We look for the thickness of a film with (11-20) faces that brings the minimum direct gap of AlInSbAs (P3m1) to 2.0 eV, within 0.1 eV, calculating each setting with PBEsol0 in the unnamed code. The geometries were taken from an earlier relaxation with PBE. Only the settings 6.6, 10.9, 15.3 and 19.7 Å are available, so the search is limited to these values.

The search opens with a run at 19.7 Å, which gives 1.5 eV.

The value from the first run, made at the extreme setting, is too low. With only one direction left, we take 10.9 Å next. The result is 2.0 eV. This is within the tolerance, so the search ends here.